### Search over pressure for a wanted density of InAg3 (Cu3Au type)

For InAg3 (Cu3Au type), the pressure was sought at which the density equals 11.07 g/cm³, within 0.03 g/cm³. The answer was obtained from LDA calculations in ABINIT 10.8.3. Runs can only be carried out at the following settings: 0, 2.5, 5 and 7.5 GPa.

The first run, at 0 GPa, gave 10.67 g/cm³. Because the result so far was too low and pressure raises the density, 5 GPa was chosen next. It gave 11.08 g/cm³. The tolerance is met by this value, so the search was concluded.